The question addressed here is which pressure brings the lattice parameter a of NaMoS3 (cubic perovskite) to 4.60 Å, to within 0.01 Å, and it is answered by a series of LDA calculations with GPAW 26.7.0. Within the present set of calculations, the setting can take only the values 0, 1.5, 3 and 6 GPa, and values in between are not accessible.

Starting at 0 GPa, we obtain 4.65 Å. As the current result is too high and pressure usually shortens the lattice parameters, the search continues on the side this indicates, with 1.5 GPa. That run gives 4.63 Å.

Drawing a straight line through the two most recent results, we estimate that the target is reached near 3.7 GPa. We therefore run at 3 GPa, the closest available setting, and obtain 4.60 Å. With this value inside the tolerance, the search is complete after three runs.